# Finding the right thickness of a film with (111) faces for a chosen density of states near the Fermi level in Co (fcc)

The goal is a density of states near the Fermi level of 1.082 states/eV per atom for Co (fcc), give or take 0.006 states/eV per atom. The question is what thickness of a film with (111) faces gets there. We use WC calculations in FLEUR to find out. A separate method, PBEsol, was used earlier to relax the crystal structures. Runs were possible at a fixed set of settings only. These were 6, 10, 14 and 18 Å.

The search begins at 10 Å, with a result of 1.128 states/eV per atom.

The result is above the target. We need a second point to learn the direction. At 14 Å, we get 1.084 states/eV per atom.

The target is reached, and the search ends after two runs.